The task here is to find the biaxial strain in the (010) plane at which Co4NiPtRu2 (P2/m) has a density of 12.008 g/cm³, allowing 0.040 g/cm³ either way. The calculations use PBE in GPAW 26.7.0. For this question, I am limited to -3, -1.5, 0, +1.5 and +3 %.

I start with a run at 0 % and obtain 11.559 g/cm³. My result is too low at this point. Since stretching a crystal usually lowers its density, the next setting should be −1.5 %. It gives 11.781 g/cm³. The linear estimate from the last two runs puts the target at about −3.0 %. The nearest setting I can use is −3 %, and there I get 11.997 g/cm³. This is within the tolerance, so the search ends here.